We require the share of In replaced by Al that brings the band gap of GaIn4As2P3 (Cm) to 0.59 eV (tolerance 0.06 eV). Runs were made with VASP at the PBEsol level. The settings that can be calculated are 0, 25, 50, 75 and 100 %. Values in between cannot be run.

We began at 100 %, which gives 1.16 eV. Because the first setting was at the edge of the range and its value was too high, the remaining settings all lie in one direction. 75 % follows and returns 0.93 eV.

That was in the right direction but short of the target. Going further, to 50 %, gives 0.63 eV. That is close enough to the target, and the search stops at this point.